## Finding the pressure that gives InSiPb (P6_3/mmc) a desired lattice parameter a

To find out which pressure gives InSiPb (P6_3/mmc) a lattice parameter a of 5.1984 Å, within 0.0030 Å, we carry out a series of PBE calculations in VASP. Calculations are available only at the following settings: 0, 0.5, 1 and 1.5 GPa.

We begin at 0 GPa and obtain 5.2046 Å. The value so far is too high. Since pressure usually shortens the lattice parameters, the next setting to try is 1 GPa, which gives 5.1749 Å. Since the results at 0 GPa and 1 GPa bracket the target, the next run is at 0.5 GPa, in between, and it yields 5.1898 Å. The search ends without a match. The target of 5.1984 Å lies between the results for 0 GPa and 0.5 GPa, two neighbouring settings, yet neither is close enough. Of the two, 0 GPa comes nearest, with 5.2046 Å. Interpolating linearly between them places the target at roughly 0.21 GPa.